The aim is a density of 5.671 g/cm³ for GaIn2Sb2As (P3m1), within 0.030 g/cm³. The pressure required is searched for with PBE in VASP. Calculations are available for 0, 1.5, 3, 4.5 and 6 GPa only.

A first run at 0 GPa gives 5.331 g/cm³. It is known that pressure raises the density. As the current value is too low, 1.5 GPa is run next and gives 5.508 g/cm³. Linear estimation from the last two results gives about 2.9 GPa. At 3 GPa, the nearest setting available, 5.668 g/cm³ is obtained. This is within the tolerance, and the search is ended.